For ZrZnN2 (P3m1), the share of Zr replaced by Ti is sought that gives a refractive index of 2.991 to within 0.030. Each setting is evaluated with PBEsol in Quantum ESPRESSO 7.5. Because the runs were restricted to 0, 33.3, 66.7 and 100 %, intermediate settings are not considered here.

The first run, at 100 %, gives 3.503. Because the opening run at the extreme end of the range already produced a value above the target, the search could move in one direction only. At 66.7 % the result was 3.305. According to a linear estimate from the last two runs, the target lies at about 14 %. A run at the nearest available setting, 0 %, gives 2.978. The result is close enough to the target value of 2.991, so the search ends after three runs.